### The defect formation energy of zinc vacancies and the search for a match

Which of 16 zinc vacancies comes to a defect formation energy of 1.153 eV, within 0.200 eV, is found by calculating the candidates one after another with PBE in VASP. The table below gives the maximum shift of a host atom for each candidate, taken from earlier calculations.

| candidate | crystal structure | defect | max. shift of a host atom (Å) |
|---|---|---|---|
| Zn3Cd2S5 | R3m | Zn vacancy (site 1 of 3), cell of 29 atoms | 0.23 |
| Zn2Cd2Te3Se | Pmm2 | Zn vacancy, cell of 31 atoms | 0.19 |
| Mg2ZnCu3 | R-3m | Zn vacancy, cell of 23 atoms | 0.07 |
| MgZn2Cd3S6 | P3m1 | Zn vacancy (site 2 of 2), cell of 35 atoms | 0.24 |
| Mn2ZnSe4 | spinel | Zn vacancy, cell of 27 atoms | 0.09 |
| MnZn | CsCl type | Zn vacancy, cell of 31 atoms | 0.12 |
| MgZn2CdS4 | P3m1 | Zn vacancy (site 1 of 2), cell of 31 atoms | 0.15 |
| MgZn4CdO6 | P3m1 | Zn vacancy (site 2 of 4), cell of 35 atoms | 0.40 |
| ZrZn2 | cubic Laves | Zn vacancy, cell of 23 atoms | 0.08 |
| HfZn2O4 | spinel | Zn vacancy, cell of 27 atoms | 0.29 |
| ZnTe | wurtzite | Zn vacancy, +1% biaxial strain in the (0001) plane, cell of 35 atoms | 0.18 |
| ZnCdTe2 | R3m | Zn vacancy, cell of 27 atoms | 0.26 |
| MgZn5O6 | P3m1 | Zn vacancy (site 3 of 5), cell of 35 atoms | 0.35 |
| MgZnO2 | R-3m | Zn vacancy, cell of 27 atoms | 0.14 |
| ZnBeO2 | I-42d | Zn vacancy, cell of 31 atoms | 0.19 |
| Zn2CdTe3 | P3m1 | Zn vacancy (site 2 of 2), cell of 23 atoms | 0.32 |

Among zinc vacancies, a larger maximum shift of a host atom has mostly gone together with a higher defect formation energy in earlier results, and the search makes use of this.

For the Zn vacancy in ZnBeO2, tried first, the defect formation energy is 4.673 eV. This is too high, so the next candidate should have a smaller maximum shift of a host atom: the Zn vacancy in Mg2ZnCu3, with 0.07 Å. It gives 1.216 eV. The value now falls within the accepted range around the target, so this is the crystal the search was after.